# Finding the biaxial strain in the (0001) plane that gives Zr2HfN3 (P-3m1) the wanted density

Using PBEsol in VASP 6.6.1, we look for the biaxial strain in the (0001) plane at which the density of Zr2HfN3 (P-3m1) equals 9.934 g/cm³ to within 0.020 g/cm³. Keep in mind that calculations are available only at -3, -2, -1 and 0 %, so the answer has to be one of these settings.

We start at 0 % and obtain 9.574 g/cm³.

So far the result is too low. Recall that stretching a crystal usually lowers its density. Following that, we try -2 % next and obtain 9.802 g/cm³.

From the last two runs, a linear estimate gives roughly -3.2 %. The closest available choice is -3 %, where we find 9.924 g/cm³.

That is close enough to the target of 9.934 g/cm³, and the search ends after three runs.

The table below lists all runs described above, in the order in which they were made.

| strain (%) | density (g/cm³) |
|---|---|
| 0 | 9.574 |
| -2 | 9.802 |
| -3 | 9.924 |